**The volume per atom of SnPbO2 (Cmc2_1) as a function of biaxial strain in the (001) plane**

Problem: determine the biaxial strain in the (001) plane that gives SnPbO2 (Cmc2_1) a volume per atom of 18.58 Å³ ± 0.05 Å³. Method: rev-vdW-DF2, as run in VASP 6.6.1. The admissible settings are 0, +1.5, +3 and +4.5 %, and no values between them are computed.

Starting at 0 %, the calculation gives 18.23 Å³.

Result so far: too low. Physical basis for the next step: stretching a crystal usually gives it more volume. Next setting: +1.5 %, giving 18.55 Å³. The result lies within the tolerance of the target value, and the search stops after two runs.